Solution: choosing the biaxial strain in the (0001) plane that gives MgCdSiGeO6 (R3) its wanted minimum direct gap

The task is to find the biaxial strain in the (0001) plane at which MgCdSiGeO6 (R3) has a minimum direct gap of 2.49 eV, within 0.02 eV. The runs use PBE in GPAW with local orbitals. At settings other than 0, +0.75, +1.5 and +2.25 %, no runs are possible.

At 0 %, the first run gives 2.80 eV.
Result of the first run: too high, at an extreme setting. That leaves the settings on one side only. Next: +1.5 %, which gives 2.59 eV.
The straight line through the last two points meets the target near +2.21 %. Next, then, is +2.25 %, with 2.48 eV.
Here the result meets the target of 2.49 eV within the tolerance, and the search is finished.